**A target maximum zone-centre phonon frequency without LO shift among crystals of space group P4/nmm that contain niobium**

Here the target is a maximum zone-centre phonon frequency without LO shift of 200.88 cm⁻¹, within 20.00 cm⁻¹. There are 9 crystals of space group P4/nmm that contain niobium to choose from. We work through them one at a time with MACE-MPA-0 in MACE. We start from known values. Earlier calculations give the volume per atom listed here for each candidate.

| candidate | volume per atom (Å³) |
|---|---|
| NbMoC | 13.2 |
| TaNbN | 13.2 |
| NbWC | 13.3 |
| NbPtSiP | 15.3 |
| NbAu | 18.3 |
| NbVC | 12.3 |
| TaNb | 18.3 |
| NbSiAs | 16.4 |
| NbCr2WN2 | 11.0 |

We use a rule from earlier results for crystals of space group P4/nmm that contain niobium. A larger volume per atom usually comes with a lower maximum zone-centre phonon frequency without LO shift. This guides the choice. NbMoC comes first. Its maximum zone-centre phonon frequency without LO shift is 606.66 cm⁻¹. That is too high. So we pick a crystal with a larger volume per atom: NbAu, whose volume per atom is 18.3 Å³. It gives 201.78 cm⁻¹. That matches 200.88 cm⁻¹. The search ends after two runs.